Question: which biaxial strain in the (0001) plane brings the mean nearest-neighbour distance of La2Te2S (R-3m) to 3.1143 Å, within 0.0020 Å? We use r2SCAN+D3(BJ) calculations in VASP to find out. The available settings are -3, -1.5, 0, +1.5 and +3 %. No other values can be used.

We start at 0 %. The result is 3.0955 Å. With +3 % we get 3.1152 Å. We chose this setting because the last value was too low and stretching a crystal usually moves its atoms apart. This is close enough to 3.1143 Å. We stop after two runs.